Calculations with r2SCAN in GPAW 26.7.0 were run on one candidate at a time to find which of 9 elemental crystals had a shear modulus of 553.79 GPa, within 7.00 GPa.

Earlier calculations had already given volume per atom for every candidate. These values are listed below.

```
candidate     volume per atom (Å³)
Ti (P6/mmm)                  16.97
Si (diamond)                 20.23
Si (C2/m)                    21.01
Tl (hcp)                     29.98
Ru (fcc)                     13.63
Sn (diamond)                 35.17
C (diamond)                   5.62
Mn (fcc)                     10.52
Mo (bcc)                     15.69
```

For elemental crystals, earlier results indicated that shear modulus mostly fell as volume per atom rose, with a larger volume per atom giving a lower shear modulus. Candidates were chosen accordingly. Starting with Si (C2/m), the result was 58.88 GPa. The value was too low. The search moved to a smaller volume per atom with C (5.62 Å³), which gave 551.62 GPa. Its result lay close enough to the target of 553.79 GPa, so this was the crystal that was looked for.